Using PBE in ABINIT, we look for the pressure at which NaBrF (I4/mmm) reaches a band gap of 0.601 eV, allowing 0.010 eV either way. These calculations start from structures that had already been relaxed with LDA. The available settings are 0, 1.5, 3 and 4.5 GPa, and no others can be run.

Starting at 0 GPa, we get 0.749 eV. The first run already used the setting at one end of the range, and the result came out too high. That leaves only the settings on one side, so the next run uses 3 GPa, which gives 0.599 eV.

This is close enough to the target of 0.601 eV, which ends the search after two runs. An interpolation between the runs puts exactly 0.601 eV at roughly 2.96 GPa.